The task is to find, among 15 crystals of space group P-6m2 that contain nitrogen, one with a density of 2.21 g/cm³ within 0.07 g/cm³. Candidates are calculated one by one with rev-vdW-DF2 in Quantum ESPRESSO. For each candidate, the mean atomic mass is already available:

| candidate | mean atomic mass (u) |
|---|---|
| B4SbN3 | 25.9 |
| InBPN | 42.7 |
| GaB3PN3 | 21.9 |
| BN | 12.4 |
| B4PN3 | 14.5 |
| AlB3N4 | 14.4 |
| GaB5P3N3 | 21.6 |
| B3SbN2 | 30.4 |
| GaB5As3N3 | 32.5 |
| Al4PN3 | 22.6 |
| AlB3P2N2 | 18.7 |
| B6AsN5 | 17.5 |
| InB3P2N2 | 29.7 |
| GaB3P2N2 | 24.0 |
| Ga4PN3 | 44.0 |

The search is guided by a trend seen in earlier results for crystals of space group P-6m2 that contain nitrogen: where the mean atomic mass is higher, the density is mostly higher as well.

1. Starting with GaB3P2N2, the result is 2.89 g/cm³.
2. Since the value lies above the target, B4PN3 is chosen next for its lower mean atomic mass of 14.5 u. It yields 2.24 g/cm³.

The result lies within the tolerance, so this crystal is the one sought. The search took two runs.